Aim: a crystal among 8 crystals that contain magnesium with a maximum zone-centre phonon frequency without LO shift of 589 cm⁻¹, within 10 cm⁻¹. Method: SevenNet-0 in SevenNet 0.13.0, one candidate at a time.

From earlier calculations I already have the bulk modulus for every candidate:

| candidate | bulk modulus (GPa) |
|---|---|
| Mg2Cu3O5 (I-4m2) | 105 |
| Mg2HgTe2Se (P3m1) | 36 |
| Mg2SiSnP4 (I-4) | 64 |
| CaMg2CdSe4 (Cm) | 41 |
| Li2Mg2PN (R3m) | 81 |
| Mg5CuO6 (C2/m) | 154 |
| Mg2Al3InO8 (Cm) | 162 |
| CaMgAsCl (Pmm2) | 38 |

I guide the choice by a trend seen in earlier results for crystals that contain magnesium: those with a higher bulk modulus mostly have a higher maximum zone-centre phonon frequency without LO shift.

I start with CaMgAsCl. Its maximum zone-centre phonon frequency without LO shift comes out as 298 cm⁻¹. With the result below the target, I go to a higher bulk modulus and calculate Mg2Cu3O5 (105 GPa). It gives 486 cm⁻¹. Linear estimate from the last two results: the target at a bulk modulus near 142 GPa. The closest remaining candidate is Mg5CuO6, with 154 GPa, and it yields 595 cm⁻¹. The result is close enough to 589 cm⁻¹, so this crystal is my answer.